**The lattice parameter a of crystals with the Heusler structure that contain silicon and the search for a given value**

Using PBEsol in Quantum ESPRESSO, I calculated the lattice parameter a for one candidate at a time, to find which of 9 crystals with the Heusler structure that contain silicon reaches 5.544 Å within 0.009 Å.

The mean atomic mass is already known for every candidate and is listed below:

| candidate | mean atomic mass (u) |
|---|---|
| MnFe2Si | 48.7 |
| Ni2ReSi | 82.9 |
| VNi2Si | 49.1 |
| FeCo2Si | 50.4 |
| Mn2CrSi | 47.5 |
| LiPd2Si | 62.0 |
| Ni2OsSi | 83.9 |
| LiNi2Si | 38.1 |
| FeNi2Si | 50.3 |

In earlier results for crystals with the Heusler structure that contain silicon, the mean atomic masses and lattice parameters a mostly rise together, a higher mean atomic mass going with a larger lattice parameter a. I used this when choosing among the candidates. Starting with Ni2OsSi, I obtained a lattice parameter a of 5.716 Å. To bring the value down, the next crystal needed a lower mean atomic mass. I took FeCo2Si, with 50.4 u, and the result was 5.550 Å. This crystal is therefore the one sought, found after two runs.